## Which of the films with (100) faces that contain oxygen has the wanted electron affinity?

Using HSE06@PBE in GPAW, I calculate the electron affinity of one candidate at a time until one of 13 films with (100) faces that contain oxygen reaches 1.813 eV, within 0.200 eV. All structures come from an earlier relaxation with LDA.

The following table lists the band gap for every candidate, as known from earlier calculations.

| candidate | crystal structure | film | band gap (eV) |
|---|---|---|---|
| HfSnO4(100) | Cmmm | 13.4 Å | 3.25 |
| HfO2(100) | P4_2/nmc | 14.1 Å | 5.38 |
| SnSiO4(100) | P-42_1m | 8.9 Å | 3.79 |
| TaAlO4(100) | I-4m2 | 7.6 Å | 5.05 |
| TaNbO5(100) | Pmn2_1 | 9.5 Å | 4.08 |
| ZrHfO4(100) | Pmmn | 7.1 Å | 5.40 |
| Li3AlGa2O6(100) | C2/m | 12.9 Å | 3.90 |
| ZrO2(100) | P4_2/nmc | 5.3 Å | 4.32 |
| Al2O3(100) | C2/m | 11.4 Å | 6.34 |
| SnO2(100) | I4_1/amd | 8.0 Å | 3.30 |
| GeO2(100) | rutile | 4.4 Å | 4.40 |
| SiO2(100) | P4_12_12 | 7.4 Å | 7.52 |
| ZrSi3O8(100) | Cmmm | 8.9 Å | 4.00 |

For films with (100) faces that contain oxygen, earlier results suggest that the electron affinity is mostly smaller where the band gap is larger. I let this guide the search.

1. I start with TaAlO4(100), whose electron affinity comes out as 3.112 eV.
2. To bring the value down, I go to a crystal with a larger band gap: Al2O3(100) (6.34 eV). It gives 1.880 eV.

This is the crystal I was looking for, so the search ends here.